# Picking a crystal by its formation energy among crystals that contain hafnium

Target: a formation energy of -1.090 eV/atom, with a tolerance of 0.100 eV/atom, from a pool of 14 crystals that contain hafnium. We calculate candidates one by one with PBEsol in VASP. The table shows the mean nearest-neighbour distance of every candidate, taken from earlier calculations.

| candidate | mean nearest-neighbour distance (Å) |
|---|---|
| Hf3Ru3BiAs2 (P3) | 2.60 |
| HfTiCrN3 (Imm2) | 2.09 |
| Hf3Pd5 (P4/mmm) | 2.75 |
| ZrHf2CN2 (I4/mmm) | 2.26 |
| HfNbWC3 (P3m1) | 2.21 |
| HfNb2CN2 (I4/mmm) | 2.20 |
| ZrHf3C4 (P4/mmm) | 2.30 |
| ZrHfTiSiO8 (Imm2) | 1.88 |
| HfSiN2O (Cc) | 1.73 |
| HfV3CN3 (P4mm) | 2.02 |
| Hf3Ti2N5 (I4/mmm) | 2.17 |
| ZrHf3Si4 (Cmc2_1) | 2.57 |
| Sr2HfTiO6 (Pmm2) | 2.09 |
| HfVNiSi2 (I-4m2) | 2.43 |

The choice follows a trend seen for crystals that contain hafnium. Earlier results show that a larger mean nearest-neighbour distance mostly comes with a higher formation energy.

1. Starting with Hf3Ru3BiAs2, we get -0.560 eV/atom.
2. Too high, which points to a smaller mean nearest-neighbour distance. ZrHf3Si4, at 2.57 Å, gives -0.933 eV/atom.
3. That is too high, so the next pick has a smaller mean nearest-neighbour distance: HfVNiSi2, at 2.43 Å. It gives -0.546 eV/atom.
4. HfVNiSi2 broke the pattern and moved away from the target. Mean nearest-neighbour distance is only a guide, and we continue the search. Since that is too high, we choose ZrHf2CN2, with a smaller mean nearest-neighbour distance of 2.26 Å, and obtain -1.684 eV/atom.
5. From the last two results, a straight line gives a mean nearest-neighbour distance of about 2.35 Å. Closest among the rest is ZrHf3C4 at 2.30 Å, which gives -1.007 eV/atom.

This is the crystal we were after, found after five runs.